Using PBE+D3(BJ) in VASP, we look for the pressure that brings the product of resistivity and mean free path of Ag (fcc) to 8.20 ×10⁻¹⁶ Ω m², allowing a tolerance of 0.03 ×10⁻¹⁶ Ω m². It should be kept in mind that the calculations were restricted to 0, 5, 10, 15 and 20 GPa.

At 15 GPa, the initial run returns 7.92 ×10⁻¹⁶ Ω m². The value is too low, but with only one point the direction is unclear. A run at 10 GPa gives 8.05 ×10⁻¹⁶ Ω m². From a linear estimate based on the last two runs, the target should lie near 4.2 GPa. A run at the nearest available setting, 5 GPa, gives 8.19 ×10⁻¹⁶ Ω m². This meets the target of 8.20 ×10⁻¹⁶ Ω m² within the tolerance, which concludes the search after three runs.